Using SevenNet with SevenNet-l3i5, maximum zone-centre phonon frequency without LO shift is calculated candidate by candidate to find which of 11 crystals that contain hafnium reaches 146.69 cm⁻¹ within 8.00 cm⁻¹.

Below, the candidates are listed with their known mean atomic mass.

| candidate | mean atomic mass (u) |
|---|---|
| CaSc2HfO6 (R3) | 40 |
| Hf3TiO8 (I-42m) | 59 |
| Hf3Zn2Au (P-3m1) | 144 |
| HfTaC2 (P4/mmm) | 96 |
| HfSiN2O (Cc) | 50 |
| Hf2TiN2O (I4/mmm) | 75 |
| HfNbO4 (I-4m2) | 56 |
| HfCd2O4 (Pbam) | 67 |
| HfZn4SnO8 (P2/m) | 49 |
| Hf2CO (R-3m) | 96 |
| Sr2HfPbO6 (P4/mmm) | 66 |

Guided by earlier results for crystals that contain hafnium, in which a higher mean atomic mass mostly accompanies a lower maximum zone-centre phonon frequency without LO shift, the search picks candidates accordingly.

The calculation for HfNbO4 comes first and returns 527.78 cm⁻¹.

Next is HfTaC2, whose mean atomic mass of 96 u is higher. Its result is 552.67 cm⁻¹.

Against expectation, HfTaC2 moves the result away from the target, so more than mean atomic mass is at work. The search proceeds. A higher mean atomic mass is needed, and Hf3Zn2Au (144 u) is calculated next, returning 150.92 cm⁻¹.

The result matches the target of 146.69 cm⁻¹, so this crystal is the one sought.